At which thickness of a film with (100) faces does the net spin moment per atom of FeCo (Cmmm) come to 2.30 μB, within 0.01 μB? We answer this with PBEsol calculations in GPAW 26.7.0 with local orbitals. The settings we can compute are limited to 4.2, 5.6, 6.9 and 8.3 Å.

The first run, at 5.6 Å, gives 2.26 μB.

We are below the target but do not yet know which way to go, so we also run at 4.2 Å. That gives 2.30 μB. The run at 4.2 Å gives 2.30 μB, which meets the target. The search took two runs.